# Identifying a crystal with a given formation energy among crystals of space group P-3m1

Which of 9 crystals of space group P-3m1 has a formation energy of −1.22 eV/atom (tolerance 0.06 eV/atom)? Candidates are evaluated sequentially with MACE-MPA-0 in MACE. Previously calculated mean nearest-neighbour distances for all candidates are as follows.

| candidate | mean nearest-neighbour distance (Å) |
|---|---|
| Ba3Zr2TiO9 | 2.2320 |
| Zr3HfV2N6 | 2.2021 |
| Ga3Ag2 | 2.6869 |
| LaAl2Ge2 | 2.6883 |
| AlInCu2Se4 | 2.3686 |
| Li6NCl3 | 2.2709 |
| Cu3Bi2PS6 | 2.5698 |
| LaY2N3 | 2.5038 |
| Ba2MnSiS6 | 2.5382 |

Candidates are ordered using a trend found earlier for crystals of space group P-3m1, in which a larger mean nearest-neighbour distance mostly goes with a higher formation energy.

1. Starting with AlInCu2Se4, the formation energy is −0.36 eV/atom.
2. The next candidate, Zr3HfV2N6, has a smaller mean nearest-neighbour distance of 2.2021 Å, chosen because the last result was too high. Its result is −1.19 eV/atom.

The crystal therefore matches the target of −1.22 eV/atom within tolerance, after two runs.